It is to be determined at which biaxial strain in the (001) plane a mean nearest-neighbour distance of 2.5891 Å ± 0.0010 Å is obtained for Lu2CdS4 (spinel). PBE calculations are run in GPAW 26.7.0 for this. The runs are restricted to -1.6, -0.8, 0, +0.8 and +1.6 %.

At 0 %, a value of 2.6023 Å is found in the first run.

It is known that stretching a crystal usually moves its atoms apart. With the current value too high, the search was therefore moved to −0.8 %, which gave 2.5952 Å.

The linear estimate from the last two runs is about −1.49 %. At −1.6 %, the closest setting available, 2.5886 Å is obtained.

Since the tolerance is satisfied, the search stops at this point, after three runs.